Screening crystals that contain indium by minimum direct gap

Question: which of 13 crystals that contain indium has a minimum direct gap of 2.4 eV, within 0.1 eV? We calculate the minimum direct gap one candidate at a time, using PBE in SIESTA 5.4.2. The geometries come from an earlier relaxation with LDA. Known values of mean atomic mass for the candidates:

| candidate | structure | mean atomic mass (u) |
|---|---|---|
| Ga2In2N3F3 | R3 | 46.81 |
| InGaZnO4 | R3m | 44.85 |
| ScAlInN3 | C2/m | 38.13 |
| ScInO3 | P3m1 | 41.55 |
| InP | wurtzite | 72.90 |
| Al4InSbAs4 | Imm2 | 64.42 |
| AlIn4As2P3 | R3m | 72.90 |
| In2CdS4 | spinel | 67.18 |
| ScGaInN3 | C2/m | 45.25 |
| YScInN3 | C2/m | 48.45 |
| In2Si3O9 | P6_3/mcm | 32.71 |
| InHO2 | Pnnm | 36.96 |
| InHO2 | Pa-3 | 36.96 |

For crystals that contain indium, earlier results link mean atomic mass and minimum direct gap. As the mean atomic mass rises, the minimum direct gap usually falls. The choice follows that link.

The first candidate is InHO2 (Pnnm). Its minimum direct gap comes out as 2.2 eV. Since the value is too low, we look for a lower mean atomic mass. In2Si3O9 has 32.71 u. It gives 2.4 eV. This crystal meets the target of 2.4 eV within the tolerance. We stop here, after two runs.